This section looks for one among 9 crystals that contain ruthenium with a density of states near the Fermi level of 0.353 states/eV per atom, within 0.020 states/eV per atom. Candidates are calculated one at a time with PBE in VASP 6.6.1. All structures had first been relaxed with PBEsol. The table below lists the mean atomic mass of each candidate. These values are already known.

| candidate | mean atomic mass (u) |
|---|---|
| IrRu (P-3m1) | 146.64 |
| RuSbO3 (R3c) | 54.17 |
| Fe2RuPb (Heusler) | 104.99 |
| CoNiRuSi6 (P3m1) | 43.02 |
| VRuSi4 (P4/mmm) | 44.06 |
| Al3NiRu (I4mm) | 48.14 |
| IrRuSiGe (P4mm) | 98.50 |
| CdRuAs2 (R3m) | 90.83 |
| Sr2RuS2O2 (I4/mmm) | 53.20 |

The choice is guided by earlier results. For crystals that contain ruthenium, those with a higher mean atomic mass mostly show a higher density of states near the Fermi level. First, IrRu is calculated. The result is 0.854 states/eV per atom. This is too high. So the next candidate should have a lower mean atomic mass. It is CdRuAs2, with a mean atomic mass of 90.83 u. It gives 0.834 states/eV per atom. Since this is too high, VRuSi4 is chosen next. Its mean atomic mass, 44.06 u, is lower. It gives 0.483 states/eV per atom. The value is too high. So the search moves to a lower mean atomic mass. The next candidate is CoNiRuSi6 (43.02 u), which gives 0.347 states/eV per atom. This crystal is the one sought. The search took four runs.